At which pressure does the mean nearest-neighbour distance of Ni3PdGe4 (Pm) reach 2.3450 Å, within 0.0020 Å? Calculations with PBEsol in Quantum ESPRESSO 7.5 answer this. Calculations can be run at 0, 5, 10 and 15 GPa only.

At 0 GPa the result is 2.3621 Å. The value so far is too high. Since pressure usually brings the atoms closer together, the next run uses 5 GPa, which gives 2.3446 Å. This is within the tolerance. The search is complete after two runs. By interpolation, exactly 2.3450 Å corresponds to about 4.89 GPa.